Finding a crystal with a set band gap among crystals that contain lithium

Which of 16 crystals that contain lithium has a band gap of 4.0 eV, within 0.2 eV? The search answers this by calculating one candidate at a time with r2SCAN+rVV10 in VASP. Before these calculations, all structures were relaxed with PBE+D3(BJ). The table below lists the known mean atomic mass of each candidate.

| candidate | mean atomic mass (u) |
|---|---|
| LiTi3S6 (P-3m1) | 34.29 |
| LiPH2O2 (C2/m) | 11.99 |
| Li2H2SO (Pm) | 10.66 |
| LiInBi8Te14 (P2/m) | 149.17 |
| LiTi3Se6 (P-3m1) | 62.44 |
| LiAlBrN (R3m) | 31.96 |
| LiGaSeS (P3m1) | 46.92 |
| Li4I3Cl (P3m1) | 55.49 |
| LiMo3Se6 (P-3m1) | 76.86 |
| LiNbSb2O6 (P4mm) | 43.94 |
| Li2H2SeO (Pm) | 18.48 |
| LiBiCl4 (C2/m) | 59.62 |
| Li4I2O (I4/mmm) | 42.51 |
| LiGaCl4 (C2/m) | 36.41 |
| LiMo3S6 (P-3m1) | 48.72 |
| LiGaSb2Se5 (P3m1) | 79.45 |

Among crystals that contain lithium, a higher mean atomic mass mostly goes with a smaller band gap. The search uses this to pick candidates. LiInBi8Te14 is calculated first. It gives 0.0 eV. The value is below the target. The next candidate should have a lower mean atomic mass. LiGaSb2Se5 has 79.45 u, and it gives 0.0 eV. This is below the target. The next crystal is Li2H2SeO, whose mean atomic mass of 18.48 u is lower. It gives 2.4 eV. Too low a value calls for a lower mean atomic mass. The next candidate is Li2H2SO, at 10.66 u. The result is 3.9 eV. This is within the tolerance. This crystal is the one sought.